We're looking among 8 crystals that contain niobium for one with a density of states near the Fermi level of 0.5 states/eV per atom, to within 0.1 states/eV per atom. We work through them one by one, using vdW-DF-cx in Quantum ESPRESSO 7.5. All structures had already been relaxed with PBE+D3(BJ) before these calculations.

For guidance, this is the known mean atomic mass of each candidate:

| candidate | structure | mean atomic mass (u) |
|---|---|---|
| NbMoSe2S2 | P3m1 | 68.5 |
| ZrNbSe4 | P-3m1 | 83.3 |
| NbPC2 | P6_3mc | 37.0 |
| NbSeS | R3m | 68.0 |
| NbBiC2 | P6_3mc | 81.5 |
| NbSbI4Cl4 | Pmmm | 86.4 |
| NbSeS | P-3m1 | 68.0 |
| NbS2 | R3m | 52.3 |

In crystals that contain niobium, the trend from earlier results is that the density of states near the Fermi level is mostly lower where the mean atomic mass is higher. We'll let that guide the choice. The first candidate is NbPC2, which gives 0.7 states/eV per atom. Since the result is above the target, we pick NbS2 with its higher mean atomic mass of 52.3 u. That gives 0.9 states/eV per atom. So NbS2 took us further from the target, even though mean atomic mass said otherwise. Mean atomic mass is only a rough guide, and the search continues. Since the result is above the target, we pick NbBiC2 with its higher mean atomic mass of 81.5 u. That gives 0.2 states/eV per atom. The linear estimate from the last two results says mean atomic mass should be about 69.0 u. We take NbMoSe2S2, with 68.5 u, the closest left, and get 0.5 states/eV per atom. That's within the tolerance of the target, so we have found our crystal.